**Finding the share of Hf replaced by Zr that gives Hf3TiTe8 (P2/m) a chosen density**

The share of Hf replaced by Zr is varied until the density of Hf3TiTe8 (P2/m), calculated with PBE+D3(BJ) in VASP, lies within 0.060 g/cm³ of 7.560 g/cm³. Calculations are available only at 0, 33.3, 66.7 and 100 %.

At 0 %, the first run gives 8.025 g/cm³. At the first setting, which lies at one end of those available, the value is too high. It follows that the next candidate is 33.3 %. This run gives 7.599 g/cm³. That lies close enough to the target of 7.560 g/cm³, and the search stops here.